Among 13 crystals that contain indium, a crystal with an effective electron mass of 0.33 mₑ, within 0.02 mₑ, is sought. The candidates are calculated individually with r2SCAN in VASP 6.6.1. Earlier calculations provide the minimum direct gap for every candidate, as given in the following table.

| candidate | structure | minimum direct gap (eV) |
|---|---|---|
| InBN2 | R3m | 1.18 |
| Sc2Al2In3N7 | R3m | 2.51 |
| Ga2In3As5 | C2 | 0.35 |
| InSb2BrO4 | P4/mmm | 2.05 |
| ScInO3 | R-3c | 2.51 |
| Ga3In2As5 | Cm | 0.42 |
| In4SiO8 | C2/m | 1.93 |
| In2O3 | Pbca | 1.71 |
| ScIn3N4 | Pc | 1.19 |
| YAlIn2N4 | Pm | 1.35 |
| In2B3P2N3 | Cm | 1.06 |
| Ga3InAs4 | Amm2 | 0.39 |
| Rb2InAgF6 | Fm-3m | 2.23 |

In earlier results for crystals that contain indium, the minimum direct gap and the effective electron mass mostly rise together, so that a larger minimum direct gap tends to accompany a larger effective electron mass. This informs the choice of candidate.

In4SiO8 is calculated first. Its effective electron mass is 0.25 mₑ. The result is too low, so a crystal with a larger minimum direct gap is taken next: Rb2InAgF6, with a minimum direct gap of 2.23 eV. It gives 0.46 mₑ. A straight line through the last two results puts the target at a minimum direct gap of about 2.04 eV. Of the remaining candidates, InSb2BrO4 comes closest (2.05 eV), and it gives 0.26 mₑ. The search ends without a match. Based on the results so far and the rule guiding the search, the wanted crystal should have a minimum direct gap between 2.05 eV and 2.23 eV, yet none of the untried candidates falls in that range. The closest result was that of InSb2BrO4, at 0.26 mₑ.